Among 13 films that contain mercury, a crystal with an ionisation energy of 5.450 eV, within 0.020 eV, is sought. Each candidate is calculated in turn with PBEsol using VASP. The table lists the mean nearest-neighbour distance of the candidates, as obtained in earlier calculations.

```
candidate         crystal structure                    film  mean nearest-neighbour distance (Å)
MgCd2HgSe4(010)                  Cm                   6.4 Å                                2.571
MgHg4Te5(100)                 I-4m2                   4.6 Å                                2.746
CsHgSe(001)                       –  7 Å, Cs at the surface                                2.959
CdHg2Se3(11-20)                P3m1                   4.3 Å                                2.572
HgPbS2(11-20)                   R3m                   4.1 Å                                2.429
CdHgTeS(11-20)                 P3m1                   4.4 Å                                2.524
ZnHgTeSe(11-20)                P3m1                  10.8 Å                                2.512
Mg2ZnHg2Te5(010)                 Cm                   9.0 Å                                2.696
MgHgTeSe(11-20)                 R3m                   8.9 Å                                2.622
HgPbTeS(11-20)                  R3m                   7.2 Å                                2.643
Cd5HgTe3Se3(010)                 Cm                   6.7 Å                                2.647
ZnCdHgS3(11-20)                P3m1                   4.0 Å                                2.352
Hg2SeS(010)                      Cm                   8.5 Å                                2.520
```

Among films that contain mercury, those with a larger mean nearest-neighbour distance have mostly had a lower ionisation energy in earlier results, and the search uses this as a guide. For MgCd2HgSe4(010), the first candidate, the ionisation energy comes out as 5.658 eV. With the result too high, the search turns to a larger mean nearest-neighbour distance. HgPbTeS(11-20), with 2.643 Å, gives 5.041 eV. A straight line through the last two results puts the target at a mean nearest-neighbour distance of about 2.595 Å. Of the remaining candidates, CdHg2Se3(11-20) comes nearest (2.572 Å) and gives 5.448 eV. This matches the target within the tolerance, so this crystal is the one sought.